The aim is to determine the biaxial strain in the (001) plane for which HfSn3Se8 (I-42m) attains a strain normal to the plane of 1.01 %, within a tolerance of 0.20 %. The calculations are carried out in UPET with PET-OMAD-S. Calculations are available only at the following settings: -1.5, -0.75, +0.75 and +1.5 %.

The search begins at +1.5 %, where the result is -1.81 %. So far the result is too low. It is known that a crystal that is stretched in a plane usually gets thinner across it. The search therefore moves to +0.75 %, which yields -0.95 %.

The straight line defined by the last two runs meets the target at approximately -0.96 %. The next run is therefore made at -0.75 %, the nearest available setting, giving 0.98 %. This lies within the tolerance around the target of 1.01 %, and the search ends after three runs.